# Finding the biaxial strain in the (001) plane that gives HfC (rock salt) the wanted maximum zone-centre phonon frequency without LO shift

The question addressed here is at which biaxial strain in the (001) plane the maximum zone-centre phonon frequency without LO shift of HfC (rock salt) reaches 494 cm⁻¹, within 4 cm⁻¹, and calculations with GPAW at the PBE level are used to answer it. Only the settings -3, -2, -1 and 0 % are accessible to the calculations, which restricts the comparison to these points.

A calculation at 0 % provides the starting value of 434 cm⁻¹. A value that is too low at the very end of the range leaves only the settings on one side to be tried, and the search accordingly moved to -1 %, where the result was 464 cm⁻¹.

Linear estimation from the two most recent results places the target near -2.0 %. The closest setting on offer is -2 %, where the result is 493 cm⁻¹. This lies within the tolerance, and the search ended there.